### Which biaxial strain in the (0001) plane gives SiO2 (P6_422) the wanted mean nearest-neighbour distance?

Here I looked for the biaxial strain in the (0001) plane that gives SiO2 (P6_422) a mean nearest-neighbour distance of 1.6148 Å, allowing a deviation of 0.0004 Å. All runs used PBEsol in VASP. Since the calculations can only be done at -1.6, -0.8, 0, +0.8 and +1.6 %, the question really comes down to which of these settings gets closest.

A first run at +1.6 % gives 1.6213 Å. The current result is too high, and stretching a crystal usually moves its atoms apart. Putting those two together, the next setting to try was +0.8 %. It gave 1.6190 Å. A straight line through the last two runs reaches the target at about −0.66 %. The nearest setting available is −0.8 %, which gives 1.6149 Å. This is close enough to the target of 1.6148 Å, and the search ends after three runs.